Which of these 10 crystals that contain gallium has a band gap of 1.666 eV, within 0.070 eV? The band gap is calculated with r2SCAN+rVV10 in VASP, one candidate at a time. All geometries were relaxed with PBEsol first, and the values here were calculated on those.

The mean atomic mass is already known for every candidate and is listed below.

```
candidate     structure  mean atomic mass (u)
Al2Ga3Sb3As2         Cm                    78
GaInSb2N4          P3m1                    61
GaAlN2             P3m1                    31
GaInSe2            I222                    86
GaFeO3              R3c                    35
Zr3GaMo3Sn           R3                    94
Al3GaIn2P6           Cm                    47
Ga2TeS             R-3m                    75
AlGa5P6            P3m1                    47
Li2Ga2Te3Se        Fmm2                    77
```

Among crystals that contain gallium, a higher mean atomic mass has mostly gone with a smaller band gap in earlier results, and the search uses that as a guide. Starting with GaInSb2N4, we get 0.000 eV. That is too low, so next comes a crystal with a lower mean atomic mass: GaAlN2, at 31 u. It gives 3.230 eV. Too high. We move to a higher mean atomic mass and try Al3GaIn2P6 (47 u), which gives 1.644 eV. This is the crystal the search was after, found after three runs.